Tuning TiWO5 (Amm2) to a set density through the strain along [001] under uniaxial stress

For TiWO5 (Amm2), the strain along [001] under uniaxial stress is changed until the density comes to 5.502 g/cm³, within 0.006 g/cm³. Method: PBE. Program: the unnamed code. Runs are available only at 0, +1.5, +3 and +4.5 %.

The search starts at 0 %. The result is 5.591 g/cm³. The value is too high, and stretching a crystal usually lowers its density. So +3 % comes next. It gives 5.503 g/cm³. This meets the target of 5.502 g/cm³. No further runs.